There are 13 candidates, all films with (010) faces that contain silicon. The goal is a work function of 3.27 eV, with a tolerance of 0.05 eV. Calculations use PBE in GPAW 26.7.0, one crystal at a time. The mean nearest-neighbour distance of every candidate is known from earlier calculations. It is listed below.

\begin{tabular}{lrrr}
\hline
candidate & crystal structure & film & mean nearest-neighbour distance (Å) \\
\hline
HfPtSi(010) & Pnma & 7.8 Å & 2.5348 \\
W3Si5Ge(010) & Fmm2 & 6.9 Å & 2.5328 \\
TiVSi4(010) & P2\_1/m & 5.3 Å & 2.4649 \\
ZrTiSi2(010) & Pmc2\_1 & 10.4 Å & 2.5270 \\
PdPtSi2(010) & P2\_1/m & 3.6 Å & 2.4307 \\
TiPdSi2(010) & P2\_1/m & 3.5 Å & 2.4592 \\
Al2WMoSi2(010) & – & 8 Å, Al at the surface & 2.6058 \\
SiC(010) & Cm & 5.6 Å & 1.6891 \\
NiSi(010) & Pmmn & 9.9 Å & 2.3283 \\
HfTi2NbSi4(010) & – & 10 Å, Nb at the surface & 2.5059 \\
TiTaSi2(010) & Cmmm & 11.4 Å & 2.5884 \\
Si3Ge3SnC(010) & Cm & 9.5 Å & 2.1952 \\
TiTaSi4(010) & P2\_1/m & 5.4 Å & 2.4932 \\
\hline
\end{tabular}

Among films with (010) faces that contain silicon, a larger mean nearest-neighbour distance mostly goes with a smaller work function. Earlier results show this. The choice of candidate follows it. TiTaSi4(010) is calculated first. It gives 4.54 eV. The value lies above the target. A candidate with a larger mean nearest-neighbour distance is needed. Al2WMoSi2(010), at 2.6058 Å, gives 3.27 eV. This crystal fits the requirement. No further candidates are needed.